### Search among films with (001) faces for a wanted net spin moment per atom

The task was to find which of 15 films with (001) faces had a net spin moment per atom of 0.5 μB, within 0.1 μB. The net spin moment per atom was calculated with AM05 in SIESTA for one candidate at a time. All structures used here had first been relaxed with PBEsol.

We started from the density of states near the Fermi level of the candidates, which earlier calculations had already provided, as given below.

| candidate | crystal structure | film | DOS within 0.2 eV of the Fermi level (states/eV per atom) |
|---|---|---|---|
| GaMo4S8(001) | F-43m | 14.5 Å | 0.54 |
| CoPt(001) | Pmma | 18.2 Å | 1.15 |
| Al3Fe4(001) | – | 10 Å, Al at the surface | 0.76 |
| Sr2VO4(001) | I4/mmm | 12.6 Å | 0.35 |
| MnAs(001) | Pnma | 8.9 Å | 0.77 |
| FeCo(001) | – | 8 Å, Fe at the surface | 1.41 |
| CoRu(001) | – | 8 Å, Ru at the surface | 1.73 |
| AlIn2Fe4(001) | – | 10 Å, In at the surface | 0.75 |
| VPt4Si2Ge(001) | – | 7 Å, V at the surface | 0.65 |
| TiAu2(001) | I4/mmm | 12.7 Å | 1.09 |
| Fe(001) | bcc | 9.8 Å | 1.18 |
| MnSi(001) | P2_13 | 4.5 Å | 0.65 |
| MnCo(001) | – | 8 Å, Mn at the surface | 1.97 |
| TiCr2S4(001) | C2/m | 5.3 Å | 0.80 |
| TiWMoSi6(001) | – | 10 Å, Ti at the surface | 0.57 |

We used a trend seen in earlier results for films with (001) faces: a higher density of states near the Fermi level mostly went with a larger net spin moment per atom.

The calculation for the first candidate, GaMo4S8(001), gave 0.0 μB. The value fell short of the target, so the search turned to a crystal with a higher density of states near the Fermi level, TiCr2S4(001) at 0.80 states/eV per atom. The result was 0.5 μB. That result matched 0.5 μB within the tolerance, so the search stopped after two runs.